### Picking a crystal by effective electron mass from among crystals of space group Pm-3m

Let's find a crystal among 11 crystals of space group Pm-3m whose effective electron mass is 0.71 mₑ, within 0.02 mₑ. We run GPAW 26.7.0 with GLLB-SC on one candidate at a time. The geometry of each crystal comes from an earlier relaxation with PBEsol. From earlier calculations, we already know the band gap of each candidate:

| candidate | band gap (eV) |
|---|---|
| K3BrO | 4.4 |
| Sr3PbSe4 | 2.2 |
| Ca3PN | 2.4 |
| Ca3BiN | 1.6 |
| Ca3AsN | 2.2 |
| Mg3H3N | 6.1 |
| Na4Br3Cl | 8.2 |
| Ca3SbN | 1.6 |
| Ba4TeS3 | 3.6 |
| Ba3SrF8 | 12.1 |
| CdPb3F8 | 6.8 |

Earlier results give a useful rule for crystals of space group Pm-3m: where the band gap is larger, the effective electron mass is mostly larger as well. We let this guide the choice.

The first candidate is K3BrO, which gives 0.48 mₑ.

This is below the target. The next crystal is Mg3H3N, whose band gap of 6.1 eV is larger. It gives 0.49 mₑ.

With the value below the target, Na4Br3Cl is tried next for its larger band gap of 8.2 eV. The result is 0.39 mₑ.

That went the wrong way: Na4Br3Cl took us away from the target. The band gap is only a rough guide. As the result falls short of the target, Ba3SrF8, with a larger band gap of 12.1 eV, is calculated next and gives 0.71 mₑ.

That settles it: this is the crystal we were looking for, found after four runs.